The question is which of 10 crystals of space group Amm2 reaches a mean nearest-neighbour distance of 2.298 Å, to within 0.010 Å. Each candidate is calculated in turn using PET-OMat-S in UPET 0.3.1. Below, the table lists the mean atomic mass of each candidate, which is already known.

| candidate | mean atomic mass (u) |
|---|---|
| Pd3PtRu2Si3 | 88.97 |
| Hf2Si2Ge3C | 80.38 |
| Ti3Ga2Pt3B | 97.68 |
| NaNbO3 | 32.78 |
| Hf3Ti2NbN6 | 67.35 |
| AlB3Sb4 | 68.31 |
| Ti2TaPd3Ge3 | 90.43 |
| HfVSi4 | 56.96 |
| TiNbSi4 | 42.19 |
| Hf2NiCu | 119.80 |

The next candidate was chosen using a trend from earlier results for crystals of space group Amm2: a higher mean atomic mass mostly goes with a larger mean nearest-neighbour distance.

The first candidate is Ti3Ga2Pt3B, and its mean nearest-neighbour distance comes out as 2.459 Å. Too high, so a crystal with a lower mean atomic mass is tried: Hf2Si2Ge3C, at 80.38 u, which gives 2.214 Å. The last two results give a linear estimate of about 86.31 u for the mean atomic mass. Among the candidates left, Pd3PtRu2Si3 is closest with 88.97 u, and its result is 2.421 Å. The closest result in this search was 2.214 Å for Hf2Si2Ge3C. Based on the rule used and on all results so far, the wanted crystal needs a mean atomic mass between 80.38 u and 88.97 u, and none of the remaining candidates has one. The search therefore ends without finding it.